Among 10 crystals that contain selenium, we look for one whose maximum atomic spin moment equals 0.922 μB, within 0.050 μB, calculating one candidate after another with LDA in GPAW. A relaxation with PBE+D3(BJ) precedes these calculations and supplies the crystal structures.

From earlier calculations, the density of states near the Fermi level of every candidate is already known:

| candidate | DOS within 0.2 eV of the Fermi level (states/eV per atom) |
|---|---|
| VMoSeS3 (P3m1) | 0.532 |
| ZrHfVSe6 (P3m1) | 0.340 |
| VReSe2S2 (P3m1) | 0.862 |
| ReMoSe4 (P-6m2) | 0.554 |
| VSnSe4 (P3m1) | 0.440 |
| TaReTeSe3 (P3m1) | 0.862 |
| VPtSe2S2 (P-3m1) | 0.484 |
| HfVSe3S (P3m1) | 0.389 |
| ReWSe3S (P3m1) | 0.612 |
| ZrVTe2Se2 (Pm) | 0.612 |

Among crystals that contain selenium, a higher density of states near the Fermi level mostly goes with a smaller maximum atomic spin moment, according to earlier results. The search uses this to choose among the candidates.

The first candidate is VReSe2S2, with a maximum atomic spin moment of 0.000 μB. The result lies below the target. We move to a lower density of states near the Fermi level and take ReMoSe4 (0.554 states/eV per atom), which yields 0.001 μB. To bring the result up toward the target, we choose a lower density of states near the Fermi level: HfVSe3S with 0.389 states/eV per atom, giving 0.905 μB. This meets the target of 0.922 μB, and the search stops after three runs.